The question is at which pressure the band gap of ZnGa4CdO8 (F-43m) reaches 4.13 eV, within 0.01 eV. This is answered by calculations with mBJ in VASP 6.6.1. Prior to these calculations, the geometries were relaxed using another method, PBEsol. It should be kept in mind that calculations are possible at 0, 2.5, 5, 7.5 and 10 GPa and at no other settings.

A first calculation was made at 7.5 GPa, giving 4.26 eV. The value is above the target. Since a single run does not show which way to go, a second one was made at 5 GPa, giving 4.20 eV. A linear estimate from the last two runs puts the target at about 2.1 GPa. The closest setting available, 2.5 GPa, was used and gives 4.13 eV. That lies within the tolerance, and no further runs were needed.